This search looks among 12 crystals of space group Cc for an effective electron mass of 0.12 mₑ, within 0.02 mₑ, calculating one candidate at a time with PBEsol in the unnamed plane-wave code. From earlier calculations, the band gap is known for every candidate:

```json
[
  {"candidate": "GaIn2AsP2", "band gap (eV)": 0.494},
  {"candidate": "ZnBeCdTe3", "band gap (eV)": 1.544},
  {"candidate": "SiGeN2O", "band gap (eV)": 3.812},
  {"candidate": "AlGaInAs3", "band gap (eV)": 0.583},
  {"candidate": "HfSiN2O", "band gap (eV)": 3.749},
  {"candidate": "AlGaInN3", "band gap (eV)": 1.665},
  {"candidate": "Ge2SnC3", "band gap (eV)": 1.343},
  {"candidate": "Ga2TeSeS", "band gap (eV)": 1.708},
  {"candidate": "In2TeS2", "band gap (eV)": 0.942},
  {"candidate": "SiSnN2O", "band gap (eV)": 2.296},
  {"candidate": "GaCuSeS", "band gap (eV)": 0.473},
  {"candidate": "Ga2InAsP2", "band gap (eV)": 0.839}
]
```

The choice is guided by earlier results for crystals of space group Cc: those with a larger band gap mostly have a larger effective electron mass. The search begins with Ga2TeSeS, which gives 0.35 mₑ. GaCuSeS follows, as its band gap of 0.473 eV is smaller and the last result was too high. The result is 0.08 mₑ. A straight line through the last two results puts the target at a band gap of about 0.656 eV. Of those left, AlGaInAs3 comes nearest (0.583 eV), and it gives 0.04 mₑ. AlGaInAs3 moved the result away from the target. Band gap is evidently not the only factor, and the search continues. In2TeS2 follows, as its band gap of 0.942 eV is larger and the last result was too low. The result is 0.13 mₑ. Here the result falls within the tolerance, identifying this crystal as the one looked for.